Tuning the minimum direct gap of TiSiC2 (P6_3mc) by strain along [0001] under uniaxial stress

Target: a minimum direct gap of 1.11 eV for TiSiC2 (P6_3mc), within 0.01 eV. Calculations with LDA in FLEUR search over strain along [0001] under uniaxial stress. Structures were relaxed beforehand with PBE. The search is limited to runs at -3, -1.5, 0, +1.5 and +3 %.

The first run, at 0 %, gives 1.14 eV. One run cannot tell which way lowers the value. A run at -1.5 % gives 1.16 eV. The last step went the wrong way, so +1.5 %, on the other side, is next. It gives 1.11 eV. That is close enough to 1.11 eV, within tolerance, so no further run is made.